**Crystals that contain oxygen: identification of a crystal with a specified density**

Which of 12 crystals that contain oxygen has a density of 9.41 g/cm³, within 0.10 g/cm³? The density is calculated with PBE in GPAW, one candidate at a time.

Already available for all candidates is the mean atomic mass:

| candidate | structure | mean atomic mass (u) |
|---|---|---|
| TiO2 | C2/m | 27 |
| TaNbO4 | Cmmm | 56 |
| BaTiSnPbO6 | F-43m | 61 |
| AlBiO3 | R-3c | 57 |
| Ba2CaHf3O9 | Amm2 | 66 |
| BaPbO3 | cubic perovskite | 79 |
| RbLaIrO4 | I4mm | 69 |
| WMoO6 | P4/mmm | 47 |
| Pb2O3 | P2_1/c | 92 |
| W3MoO12 | Amm2 | 52 |
| BaCaMgTeO6 | F-43m | 43 |
| In2SiGeO7 | Pm | 40 |

In earlier results for crystals that contain oxygen, the density is mostly higher where the mean atomic mass is higher. This was taken as a guide for the search among crystals that contain oxygen. For AlBiO3, taken first, the density is found to be 8.48 g/cm³. Since the result is too low, Ba2CaHf3O9 follows, its mean atomic mass being higher at 66 u. It gives 7.49 g/cm³. The result for Ba2CaHf3O9 moved away from the target, against the rule of thumb. The mean atomic mass is therefore not all that counts. The search is continued. Since the result is too low, Pb2O3 follows, its mean atomic mass being higher at 92 u. It gives 9.48 g/cm³. This matches the target within the tolerance, and the search ends with this crystal.